Target for InP (zinc blende): volume per atom of 25.24 Å³, tolerance 0.01 Å³. The setting varied is strain along [110] under uniaxial stress. Calculations use PBEsol in GPAW. The available settings are -1.5, -1, -0.5 and 0 %, and no others can be run.

At 0 % the result is 25.28 Å³. Current result: too high. Because stretching a crystal usually gives it more volume, -1 % is the setting to try next. The run gives 25.16 Å³. A straight line through the last two runs reaches the target near -0.33 %. Nearest available setting -0.5 % gives 25.22 Å³. The target of 25.24 Å³ is bracketed by the neighbouring settings -0.5 % and 0 %, yet both results miss the tolerance. The nearer one is -0.5 %, giving 25.22 Å³. A straight line between them reaches 25.24 Å³ at about -0.33 %. No available setting meets the target.

Runs so far, in the order they were carried out:

| strain (%) | volume per atom (Å³) |
|---|---|
| 0 | 25.28 |
| -1 | 25.16 |
| -0.5 | 25.22 |